Finding the biaxial strain in the (0001) plane at which Ga3InO6 (R3) reaches a chosen mean nearest-neighbour distance

At what biaxial strain in the (0001) plane does the mean nearest-neighbour distance of Ga3InO6 (R3) come to 1.966 Å, within 0.002 Å? Calculations with PET-OMAD-S in UPET will settle this. It is worth stating the constraint explicitly: the only settings available for runs are -2, -1, 0, +1 and +2 %.

The first run, at −1 %, gives 1.946 Å.

The value so far is too low. Since stretching a crystal usually moves its atoms apart, the next setting should lie on the side this indicates, and so we take +1 %, which gives 1.965 Å. With this the target of 1.966 Å is reached within the tolerance, and the search ends after two runs.